An electronic permittivity of 5.388, with a tolerance of 0.200, is to be found among 12 crystals of space group P6_3/mmc. Each candidate is calculated separately with r2SCAN in the unnamed plane-wave code. Values of minimum direct gap known from earlier calculations are listed below for each candidate:

| candidate | minimum direct gap (eV) |
|---|---|
| AlN | 4.0 |
| SrO | 3.0 |
| CsCaBr3 | 4.8 |
| ScAgO2 | 3.1 |
| Zr2SN2 | 2.0 |
| MgS2 | 1.4 |
| LiNbO2 | 1.8 |
| Al11InO17 | 4.1 |
| Zn2AlInO5 | 2.1 |
| YAuO2 | 3.1 |
| ScN | 1.6 |
| LaCuO2 | 2.8 |

Previous results on crystals of space group P6_3/mmc were used as a guide. For these, a larger minimum direct gap has mostly been accompanied by a lower electronic permittivity.

The first candidate is Zr2SN2, for which an electronic permittivity of 8.588 is obtained. To bring the result down, AlN was tried, having a larger minimum direct gap of 4.0 eV. It gives 4.303. As the result is below the target, ScAgO2 was chosen next for its smaller minimum direct gap (3.1 eV). This gives 5.378. With the target of 5.388 matched within tolerance, the search ends at this crystal after three runs.